Crystals of space group P3m1 that contain sulfur: selection by band gap

Which of 12 crystals of space group P3m1 that contain sulfur has a band gap of 1.034 eV, within 0.100 eV? Candidates are calculated one by one with HSE06 in VASP 6.6.1. Before this step, each structure was relaxed with r2SCAN.

Mean atomic mass, already available, per candidate:

| candidate | mean atomic mass (u) |
|---|---|
| Zn3Pb3Te5S | 123.98 |
| Cd6Te3Se2S | 103.94 |
| Mg2Zn2SeS3 | 44.32 |
| Cd5HgTe3S3 | 103.47 |
| MgZn2SeS2 | 49.69 |
| Cd8Te3Se4S | 101.88 |
| ZnCdHgS3 | 79.09 |
| Mg3HgTe2S2 | 74.10 |
| Cd3SiS | 79.47 |
| Cd3Te2S | 104.08 |
| CdHgSeS | 106.01 |
| Mg3SeS2 | 36.00 |

Earlier results for crystals of space group P3m1 that contain sulfur show that a higher mean atomic mass mostly comes with a smaller band gap. This guides the choice of candidate.

Mg3SeS2 is run first and gives 3.761 eV. The result is above target, so Cd3Te2S, with a higher mean atomic mass of 104.08 u, is next. It gives 1.000 eV. Target met. This crystal ends the search after two runs.